The minimum direct gap of Sb2Te2Se (single layer) is calculated at several values of biaxial strain in its plane with PBEsol in VASP 6.6.1, until it reaches 0.802 eV to within 0.003 eV. Runs can be carried out at -3, -1.5, 0, +1.5 and +3 %, and nowhere in between.

At 0 %, the first calculation gives 0.849 eV.

As the result is too high and the direction is not yet known, a further run is made at +3 %. This gives 0.800 eV.

This meets the target within the tolerance, so the search is complete after two runs.